## The strain along [100] under uniaxial stress that gives GaInTeSe (Fmmm) a chosen mean nearest-neighbour distance

The target is a mean nearest-neighbour distance of 2.7597 Å for GaInTeSe (Fmmm), within 0.0030 Å. The setting to vary is strain along [100] under uniaxial stress. Each run uses SevenNet-0 in SevenNet. The settings at which a calculation may be performed are restricted to 0, +1.2, +2.4 and +3.6 %.

The first run is at 0 %. It gives 2.7414 Å.

So far the result was too low. It is known that stretching a crystal usually moves its atoms apart. That pointed to +1.2 % as the next setting. The run gave 2.7540 Å.

The last change helped but fell short. Continue in the same direction to +2.4 %. There the value is 2.7668 Å.

Here the search stops without success. The results for +1.2 % and +2.4 % lie on either side of 2.7597 Å. No setting sits between these two. Neither result falls within the tolerance. Of the two, +1.2 % is closer, giving 2.7540 Å. A linear estimate places the target near +1.7 %.